## Which of the single layers has the required effective hole mass

Which of 11 single layers has an effective hole mass of 1.30 mₑ, within 0.04 mₑ? We calculated the effective hole mass for one candidate at a time with PBE in SIESTA 5.4.2.

The table gives the band gap of each candidate, taken from earlier calculations.

| candidate | band gap (eV) |
|---|---|
| PbI2 | 2.7 |
| PbBi2Te4 | 1.1 |
| MnI2 | 1.3 |
| NiI2 | 0.5 |
| ScSbTeSe2 | 1.3 |
| MoTeSe | 1.2 |
| GaSBr | 1.5 |
| Zr3TiS8 | 0.7 |
| Ge4SeS7 | 0.5 |
| YCl3 | 5.0 |
| InSbTeSe2 | 0.8 |

Earlier results for single layers suggest that the effective hole mass is mostly larger where the band gap is larger, and the search uses this as a guide. We began with NiI2, which gives 0.53 mₑ. The value is too low, so the next candidate, GaSBr, has a larger band gap (1.5 eV). It yields 0.46 mₑ. The rule of thumb fails for GaSBr, whose result moved away from the target. Clearly the band gap is not the whole story, and the search continues. Since the value falls short, we chose PbI2, with a larger band gap of 2.7 eV, and obtained 1.28 mₑ. That identifies the crystal sought, and no further candidates are needed.